The 12 crystals that contain sodium are searched for a volume per atom of 20.4 Å³, within 0.5 Å³, by calculating one candidate at a time with PET-MAD-S 1.6+D3(BJ) in UPET 0.3.1. Each candidate's mean atomic mass is known beforehand and listed below.

\begin{tabular}{lr}
\hline
candidate & mean atomic mass (u) \\
\hline
Na2HgO2 (I4/mmm) & 55.71 \\
Na8Se3S (Pm-3m) & 37.74 \\
Na3PS4 (I-43m) & 28.52 \\
NaCdF3 (cubic perovskite) & 38.48 \\
NaF (rock salt) & 20.99 \\
Na2LiF3 (Immm) & 18.32 \\
Na4SeS (Pmmn) & 33.83 \\
RbNa3H4 (Pm-3m) & 19.81 \\
NaBr (rock salt) & 51.45 \\
NaLi2Sc3N3Cl3 (Cm) & 26.68 \\
Na3Li3I2Cl4 (P2/m) & 40.45 \\
NaCl (rock salt) & 29.22 \\
\hline
\end{tabular}

In earlier results for crystals that contain sodium, the volume per atom is mostly larger where the mean atomic mass is higher. Candidates are chosen accordingly.

For Na4SeS, the first candidate, the volume per atom is 23.7 Å³.

Too high. Next is NaLi2Sc3N3Cl3, whose mean atomic mass is lower at 26.68 u, giving 14.5 Å³.

By a straight line through the last two results, the target lies at a mean atomic mass of about 31.27 u. NaCl (29.22 u) is nearest and yields 21.4 Å³.

A straight line through the last two points calls for a mean atomic mass of about 28.85 u. Na3PS4, whose mean atomic mass is 28.52 u, comes nearest and gives 20.4 Å³.

The value falls inside the tolerance, so the search stops with this crystal.